### Matching a required mean nearest-neighbour distance of CuAu (P4/mmm) through the strain along [001] under uniaxial stress

I wanted to know at which strain along [001] under uniaxial stress the mean nearest-neighbour distance of CuAu (P4/mmm) would come to 2.6753 Å, within 0.0020 Å. This was worked out with PBEsol calculations in the unnamed code. The only settings at which runs could be carried out were -3, -1.5, 0, +1.5 and +3 %.

The first run, at 0 %, gave 2.6843 Å.
At this point the value was too high. From physics, stretching a crystal usually moves its atoms apart. Following this, -1.5 % was run next and gave 2.6766 Å.
This met the target of 2.6753 Å within the tolerance, so the search was complete.